# Finding the biaxial strain in the (001) plane that gives Ge2TeS (Cm) the wanted density

We're searching for the biaxial strain in the (001) plane that gives Ge2TeS (Cm) a density of 4.96 g/cm³, plus or minus 0.01 g/cm³, by running SevenNet-0 in SevenNet at several settings. Runs exist for -2, -1, 0, +1 and +2 %. Those are the only settings we can pick from.

At 0 %, the first calculation comes out at 4.84 g/cm³. The value so far is too low. We know that stretching a crystal usually lowers its density, so the next setting should lie on the side that corrects this. That points to -1 %, which gives 4.90 g/cm³. A straight line through the last two results hits the target at roughly -2.0 %. The nearest setting to that is -2 %, which gives 4.95 g/cm³. So the result falls within the tolerance, and the search is finished after three runs.

For reference, here is every run in the order it was made.

```
strain (%),density (g/cm³)
0,4.84
-1,4.90
-2,4.95
```